This search looks for the thickness of a film with (110) faces at which the density of states near the Fermi level of AlCo (CsCl type) comes to 0.506 states/eV per atom, within 0.030 states/eV per atom. Each run uses r2SCAN in the unnamed code. All structures come from an earlier relaxation with PBEsol. Only the values 4, 6, 8 and 10 Å can be sampled in the calculations.

The starting point is 6 Å. It gives 0.738 states/eV per atom. Too high so far. To find the direction, a second run is made at 10 Å, giving 0.525 states/eV per atom. This value is close enough to the target. The search is complete after two runs.